Calculations with HSE06@PBE in GPAW determine at which biaxial strain in the (0001) plane the minimum direct gap of LuYAl2O6 (P-3m1) comes to 5.683 eV within 0.010 eV. The crystal structures come from a prior relaxation with PBE. The available settings are limited to -1.6, -0.8, 0, +0.8 and +1.6 %.

The search begins at -0.8 %, which gives 5.755 eV. The result lies above the target, so we probe 0 % to see which way the value moves. This run gives 5.689 eV. This satisfies the tolerance, and the search concludes.